This part of the report searches for the biaxial strain in the (100) plane that gives LiNi3Cu3Sn (Amm2) a density of 8.776 g/cm³, within 0.010 g/cm³, based on calculations with LDA in SIESTA. Only the settings -2.4, -1.6, -0.8 and 0 % were available for the runs.

At -1.6 %, the first calculation gives 8.869 g/cm³. Physics gives a clear hint here: stretching a crystal usually lowers its density. With the value too high, the next setting to try was 0 %, and it produced 8.681 g/cm³. From a linear estimate based on the last two runs, the target should be reached at about -0.81 %. Running at the nearest available setting, -0.8 %, gives 8.773 g/cm³. This value is sufficiently close to the target, and so no further runs were needed.